# Target lattice parameter c for In2AgAu (P3m1): scan of pressure

Calculations with PBEsol in VASP determine the pressure that brings the lattice parameter c of In2AgAu (P3m1) to 9.509 Å within 0.003 Å. The available settings are limited to 1, 2, 3 and 4 GPa.

At 4 GPa: 9.470 Å. 3 GPa comes next, because the value is too low and pressure usually shortens the lattice parameters. It yields 9.490 Å. By a straight line through the last two runs, the target lies at about 2.0 GPa. Run at 2 GPa, the nearest available: 9.509 Å. The search is complete after three runs, as this result lies within tolerance.